The task is to find, among 11 crystals of four elements, one whose Young's modulus is 157.60 GPa to within 8.00 GPa. Each candidate is calculated separately with PET-OMat-S in UPET.

Earlier calculations give the mean nearest-neighbour distance of each candidate, as listed in the table below.

<table>
<tr><th>candidate</th><th>mean nearest-neighbour distance (Å)</th></tr>
<tr><td>ZrHfAlPt (F-43m)</td><td>2.882</td></tr>
<tr><td>Ta2NbCo8Mo (P3m1)</td><td>2.478</td></tr>
<tr><td>Hf2Fe8WMo (P3m1)</td><td>2.509</td></tr>
<tr><td>HfV2WO8 (P2)</td><td>1.960</td></tr>
<tr><td>ZrHfTiN3 (I4mm)</td><td>2.195</td></tr>
<tr><td>Ce2Al2SiGe (Imm2)</td><td>2.691</td></tr>
<tr><td>Zn2CdHgTe4 (P-42m)</td><td>2.739</td></tr>
<tr><td>Ti3TaSi4Ge4 (C2)</td><td>2.568</td></tr>
<tr><td>CoCuAgMo (F-43m)</td><td>2.616</td></tr>
<tr><td>ZrTiSi2Ge2 (P2)</td><td>2.627</td></tr>
<tr><td>Mg4SnSe3S2 (R-3m)</td><td>2.728</td></tr>
</table>

For crystals of four elements, earlier results show that mean nearest-neighbour distance and Young's modulus mostly move in opposite directions: a larger mean nearest-neighbour distance usually means a lower Young's modulus. The choice follows from this.

First, Zn2CdHgTe4 is calculated. The result is 44.40 GPa.

Since the value is too low, we choose Ta2NbCo8Mo, whose mean nearest-neighbour distance is smaller, at 2.478 Å. Its result is 256.40 GPa.

From a straight line through the two latest results, we expect the target near a mean nearest-neighbour distance of 2.600 Å. The nearest remaining candidate is CoCuAgMo, with 2.616 Å, which gives 97.39 GPa.

The linear estimate from the last two results is a mean nearest-neighbour distance of about 2.564 Å. Of the crystals left, Ti3TaSi4Ge4, at 2.568 Å, is nearest, and it gives 230.97 GPa.

The search therefore ends without a match. Taken together, the results so far and the rule that guided the search place the mean nearest-neighbour distance of the wanted crystal between 2.568 Å and 2.616 Å, yet none of the untried candidates falls in that range. The nearest value came from CoCuAgMo, at 97.39 GPa. This conclusion rests on four runs.